### Finding the pressure that gives BeO (wurtzite) the wanted lattice parameter c

So here's the problem: for BeO (wurtzite), what pressure gives a lattice parameter c of 4.3355 Å, to within 0.0050 Å? We'll work it out with SCAN calculations in VASP. We can only run the calculation at a fixed set of settings, namely 0, 5, 10 and 20 GPa.

Our first setting is 10 GPa, and it gives 4.3055 Å. The current value is too low. It is known that pressure usually shortens the lattice parameters. Following that, the next setting is 0 GPa, with a result of 4.3635 Å. If we draw a straight line through the last two runs, it reaches the target at about 4.8 GPa. The nearest setting we can use is 5 GPa, and that gives 4.3332 Å. So the result falls within the tolerance, and the search is finished after three runs.